Screening crystals that contain titanium for elastic constant C13

Calculations with PET-OMat-S in UPET 0.3.1, carried out for one candidate at a time, are used to find which of 11 crystals that contain titanium has an elastic constant C13 of 89 GPa within 4 GPa. Each candidate's volume per atom has been determined in earlier calculations. The values are as follows.

```
candidate  structure  volume per atom (Å³)
Sc2TiBiO6         R3                 12.73
Zr2Ti2VN5        R3m                 10.46
TiNbRuN3        P3m1                 10.24
ZrTiRuN3        P3m1                 10.50
TiMoN            R3m                 12.38
HfTiAg3         P4mm                 18.18
TiAlN2        P4/mmm                  9.18
Ti2AlCu       P4/mmm                 15.21
TiFePdSi2      I-4m2                 14.21
Ti2AlAg       P4/mmm                 16.64
Ti2ZnNiO6         R3                 10.53
```

For crystals that contain titanium, previous results show a lower elastic constant C13 in most cases where the volume per atom is larger. This relation directs the search.

The initial calculation, for TiFePdSi2, yields 120 GPa.

A result above the target calls for a crystal with a larger volume per atom. The next candidate, Ti2AlCu (15.21 Å³), gives 99 GPa.

A straight line through the last two results places the target at a volume per atom of about 15.69 Å³. Of the remaining candidates, Ti2AlAg comes closest (16.64 Å³) and gives 89 GPa.

With its result inside the tolerance, this crystal is the one sought, and no further candidates are examined.